## Finding the strain along [001] under uniaxial stress that gives YAs (rock salt) a chosen maximum zone-centre phonon frequency without LO shift

My aim was to find the strain along [001] under uniaxial stress for which the maximum zone-centre phonon frequency without LO shift of YAs (rock salt) comes to 190.38 cm⁻¹ with an accuracy of 1.00 cm⁻¹. I did this with PBEsol in GPAW. The settings available to me were -2.25, -1.5, -0.75 and 0 %, and no others.

I started at −2.25 % and got 220.01 cm⁻¹.

Since I had started at one end of the range and the result was too high, I could only move in one direction. I chose −0.75 % next, and it gave 200.03 cm⁻¹.

From a linear estimate based on the last two runs, the target should be at about −0.03 %. I ran the closest available setting, 0 %, and got 190.49 cm⁻¹.

The result is within the tolerance, which ended the search after three runs.